Goal: find the strain along [0001] under uniaxial stress at which CdHgS2 (P3m1) has a band gap of 0.333 eV within 0.004 eV, using PBE calculations in SIESTA. At settings other than -2, -1, 0, +1 and +2 %, no runs can be done.

The search begins at -2 %, with a result of 0.416 eV. Too high: that was the outcome of the first run, made at the end of the available range. With the search now confined to one side, 0 % is tried next and gives 0.381 eV. From the last two results, a straight line suggests roughly +2.7 %. The nearest choice is +2 %, which gives 0.330 eV. Target reached: +2 % gives 0.330 eV, close enough to 0.333 eV, after three runs in all.